We calculate the volume per atom of 12 crystals of space group Pnma one by one with LDA in VASP until one reaches 28.1 Å³ within 0.7 Å³. The table below lists the mean atomic mass of each candidate, which is already known.

| candidate | mean atomic mass (u) |
|---|---|
| CuAsTe | 88.7 |
| TiNiGe | 59.7 |
| CaGeO3 | 32.1 |
| BiSeBr | 122.6 |
| MnCuP | 49.8 |
| IrSi | 110.2 |
| MnCoP | 48.3 |
| NaNbO3 | 32.8 |
| CeRhAs | 106.0 |
| HfSnS3 | 78.7 |
| CoSi | 43.5 |
| BaI2 | 130.4 |

Among crystals of space group Pnma, a higher mean atomic mass mostly goes with a larger volume per atom, according to earlier results. The search uses this to pick candidates.

We start with IrSi, which gives 13.9 Å³.

We are below the target and move to a higher mean atomic mass: BaI2, at 130.4 u, yields 38.7 Å³.

By linear estimate from the last two results, the target lies near a mean atomic mass of 121.8 u. The closest remaining candidate, BiSeBr at 122.6 u, gives 27.8 Å³.

The result identifies this crystal as the one sought, which completes the search.